**Searching crystals that contain cadmium for a given Debye temperature**

Which of 12 crystals that contain cadmium has a Debye temperature of 226.1 K, within 10.0 K? Candidates are calculated one by one with r2SCAN in the unnamed plane-wave code. The volume per atom of every candidate is known from earlier calculations and listed below.

| candidate | structure | volume per atom (Å³) |
|---|---|---|
| CdHg2S3 | P3m1 | 25.8 |
| Ga2CdS4 | I-4 | 22.9 |
| Mg2CdHg3O6 | C2/m | 14.3 |
| Y3CdN | Pm-3m | 22.4 |
| CdTe | wurtzite | 35.3 |
| Al2CdTe4 | P-42m | 32.9 |
| ZnCd3Te2S2 | Cmm2 | 28.4 |
| Zn2CdO3 | P6_3mc | 13.2 |
| Zn3CdTe2Se2 | Fmm2 | 27.1 |
| CdO | zinc blende | 16.3 |
| ZnCd2Co6Si3 | Cmmm | 11.9 |
| HfCdO3 | R3c | 12.8 |

Among crystals that contain cadmium, those with a larger volume per atom mostly have a lower Debye temperature, according to earlier results. The choice follows that.

Starting with Ga2CdS4 gives 283.4 K. To bring the value down, the next candidate has a larger volume per atom: Zn3CdTe2Se2 (27.1 Å³). It returns 226.5 K. Done in two runs: this crystal is the one that was looked for.